The task: find the pressure at which the density of CdSe (wurtzite) comes to 6.23 g/cm³, within 0.02 g/cm³. The runs use LDA in GPAW. The choice of settings is fixed. Calculations can be done at 0, 1, 2 and 4 GPa, and at no other values.

The search begins at 0 GPa, with a result of 5.88 g/cm³. Our value is too low. Because pressure raises the density, the search moves toward 2 GPa. That run gives 6.07 g/cm³. Next comes a linear estimate. The last two runs point to about 3.7 GPa. At 4 GPa, the closest setting, the result is 6.24 g/cm³. This is within the tolerance. The search ends.